Minimum direct gap of AlB2PN2 (P3m1) as a function of biaxial strain in the (0001) plane

For AlB2PN2 (P3m1), the question is which biaxial strain in the (0001) plane gives a minimum direct gap of 1.588 eV within 0.008 eV. Each run is an r2SCAN calculation in VASP 6.6.1. The entries for this crystal cover -0.75, 0, +0.75 and +1.5 % and no other settings.

First run: 0 %, giving 1.711 eV. The value is above the target. With one point the direction is unknown, so the next run is at +0.75 %, giving 1.656 eV. A straight line through the last two runs reaches the target at about +1.68 %. The nearest available setting, +1.5 %, gives 1.590 eV. The result lies within the tolerance, and the search stops here.

In the following table, the runs are listed in the order in which they were carried out.

<table>
<tr><th>strain (%)</th><th>minimum direct gap (eV)</th></tr>
<tr><td>0</td><td>1.711</td></tr>
<tr><td>0.75</td><td>1.656</td></tr>
<tr><td>1.5</td><td>1.590</td></tr>
</table>